The aim is to find the strain along [110] under uniaxial stress at which Cu2HgI4 (I-42m) has an effective hole mass of 1.46 mₑ, to within 0.01 mₑ. Calculations were performed with GFN1-xTB using tblite 0.8.0. The search is restricted to the computed settings, namely -2.4, -1.2, 0, +1.2 and +2.4 %.

The first run, at 0 %, gives 1.36 mₑ. The value is too low, and a single point does not indicate the direction of change. A second run at -2.4 % gives 1.25 mₑ.

On a straight line through the last two results, the target lies at approximately +2.2 %. At +2.4 %, the closest available setting, the value is 1.52 mₑ. A linear estimate from the last two results places the target near +1.3 %. The closest setting, +1.2 %, gives 1.46 mₑ. This value lies within the tolerance of the target, and the search stops after four runs.